At what pressure does CdTe (zinc blende) reach a volume per atom of 32.410 Å³, within 0.200 Å³? I addressed this with a series of PET-MAD-S 1.6+D3(BJ) calculations in UPET 0.3.1. Calculations can be carried out only at the following settings: 0, 1, 2 and 4 GPa.

I began at 2 GPa and obtained 32.999 Å³. It is known that pressure lowers the volume per atom. As my value so far was too high, I moved to 4 GPa, where the calculation gave 31.798 Å³. For the adjacent settings 2 GPa and 4 GPa, the results enclose 32.410 Å³ but remain outside the tolerance. I found the closest agreement for 2 GPa, with 32.999 Å³. Linear interpolation between 2 GPa and 4 GPa suggests that the target corresponds to about 3.0 GPa.